Locating a prescribed band gap within crystals that contain caesium

There are 13 crystals that contain caesium to choose from. We look for one with a band gap of 1.483 eV, within 0.100 eV, calculating one candidate at a time with WC in FLEUR. The structures used here come from an earlier relaxation with r2SCAN. The following table gives the known mean atomic mass of each candidate.

```
candidate          structure  mean atomic mass (u)
CsRbCd2Br6             Fm-3m                    92
CsGeI3      cubic perovskite                   117
Cs3BiCl6               Fm-3m                    82
Cs3TeF                 Pm-3m                   109
Cs2GeF6                Fm-3m                    50
Cs3Bi                  Fm-3m                   152
CsPbCl3     cubic perovskite                    89
Cs2PdI6               I4/mmm                   126
Cs2IBr                P4/mmm                   118
CsAu3Se2               P-3m1                   147
Cs3AgO              P6_3/mmc                   105
CsSnI3      cubic perovskite                   126
CsSnI2Br                Pmmm                   117
```

Among crystals that contain caesium, a higher mean atomic mass has in earlier results mostly gone together with a smaller band gap. The search draws on this tendency.

For Cs3BiCl6, the first candidate, the calculation yields 3.893 eV. Since the value is too high, the next candidate should have a higher mean atomic mass. For CsGeI3 (117 u), the result is 0.496 eV. The value lies below the target. A lower mean atomic mass is called for, and Cs3AgO, at 105 u, gives 1.451 eV. This value is close enough to the target of 1.483 eV. The search among the crystals ends here.